**Searching crystals that contain tin for a given band gap**

Which of 11 crystals that contain tin has a band gap of 0.45 eV, within 0.07 eV? The band gap was calculated for one candidate at a time with HSE06 in VASP 6.6.1. The geometries were taken from an earlier relaxation performed with rev-vdW-DF2.

The table below lists the mean atomic mass of each candidate, which is already known.

```json
[
  {"candidate": "HgSnTeS", "structure": "Amm2", "mean atomic mass (u)": 119.7},
  {"candidate": "BaSnPCl", "structure": "R3m", "mean atomic mass (u)": 80.6},
  {"candidate": "SnPbTeS", "structure": "Amm2", "mean atomic mass (u)": 121.4},
  {"candidate": "Sn2Sb2Te4S", "structure": "P-3m1", "mean atomic mass (u)": 113.7},
  {"candidate": "Sn5Te4Se6", "structure": "P3m1", "mean atomic mass (u)": 105.2},
  {"candidate": "Zn2Ge3Sn3O8", "structure": "P4mm", "mean atomic mass (u)": 52.0},
  {"candidate": "Ge3SnSe4", "structure": "Pm", "mean atomic mass (u)": 81.6},
  {"candidate": "MgSn3O4", "structure": "P4mm", "mean atomic mass (u)": 55.6},
  {"candidate": "SnS2", "structure": "P6_3mc", "mean atomic mass (u)": 60.9},
  {"candidate": "W3SnTe2Se6", "structure": "P-6m2", "mean atomic mass (u)": 116.6},
  {"candidate": "Ge2SnTe2Se", "structure": "P3m1", "mean atomic mass (u)": 99.7}
]
```

Among crystals that contain tin, a higher mean atomic mass has in earlier results mostly gone together with a smaller band gap, and the search makes use of this.

1. A first calculation on Sn5Te4Se6 yields 0.00 eV.
2. As the result falls short of the target, the search moves to a lower mean atomic mass. The next candidate, Ge3SnSe4 (81.6 u), yields 1.09 eV.
3. Linear estimate from the last two points: target at a mean atomic mass of about 95.5 u. Closest remaining candidate: Ge2SnTe2Se, at 99.7 u. Result: 0.77 eV.

No untried candidate has a mean atomic mass in the range from 99.7 u to 105.2 u, which is where the results so far and the guiding rule place the wanted crystal. The search therefore stops here. The nearest value obtained was 0.77 eV, for Ge2SnTe2Se.